# Number of layers needed for a given ionisation energy of ZnH2O2 (P-3m1)

Which number of layers gives ZnH2O2 (P-3m1) an ionisation energy of 4.001 eV, within 0.004 eV? Runs with r2SCAN+D3(BJ) in the unnamed plane-wave code are used to find it. Runs are available only at 1, 2, 3 and 4 layers.

At 3 layers, the first run gives 3.966 eV.

The value falls short of the target. With only one run the direction is unclear. At 2 layers, the second run gives 3.999 eV. This value lies close enough to the target of 4.001 eV. The search is complete.